### Finding a target transverse speed of sound among crystals that contain phosphorus

Among 10 crystals that contain phosphorus, the question is which has a transverse speed of sound of 2.854 km/s, within 0.070 km/s. To answer it, candidates are calculated in turn with MACE-MPA-0 in MACE 0.3.16. The mean atomic mass of each candidate is already known and is listed in the table below.

```
candidate   structure  mean atomic mass (u)
Ga3SbP2          Imm2                    65
Ta3Nb2P5           Cm                    88
AlGa3P2N2          Cm                    41
Si2AsP3O14         P1                    22
Li2AgP       P6_3/mmc                    38
In4BiSbP2         R3m                   106
In2AsP         P4/nmm                    84
YAl3P2N2           Cm                    32
Al4GaAsP4          Cm                    38
WPO5           P4/nmm                    42
```

For crystals that contain phosphorus, previous results suggest a simple guide: where the mean atomic mass is higher, the transverse speed of sound is mostly lower. The candidates are picked with this in mind.

First calculated is In2AsP, and the result is 2.192 km/s. Since the result lies below the target, we turn to a crystal with a lower mean atomic mass. This is Ga3SbP2, at 65 u, and it gives 2.849 km/s. This is close enough to 2.854 km/s, so this crystal is the answer to the search.